Which of 12 crystals of space group P3m1 has a density of 15.70 g/cm³, within 0.40 g/cm³? We calculate density for one candidate at a time, at the PBEsol level with VASP 6.6.1. Each candidate's mean atomic mass, available beforehand, is tabulated below.

```
candidate   mean atomic mass (u)
SrHfS3                     72.46
Si2Pb                      87.79
InAg2Au                   131.88
WMo                       139.90
In3Sb2As                  110.48
Zn6HgPbS8                  66.03
CdSnS2                     73.81
AlGaIn2As4                 78.25
Ir7Si2Ge2                 140.63
AlGa5In2P8                 53.31
ZnS                        48.72
MgZnAsCl                   50.01
```

Earlier results for crystals of space group P3m1 indicate that those with a higher mean atomic mass mostly have a higher density, which is used to guide the search.

The first candidate, CdSnS2, gives a density of 4.37 g/cm³.

Since the value is too low, Ir7Si2Ge2 is tried next, having a higher mean atomic mass of 140.63 u. It yields 15.60 g/cm³.

This crystal is the one sought, and the search ends after two runs.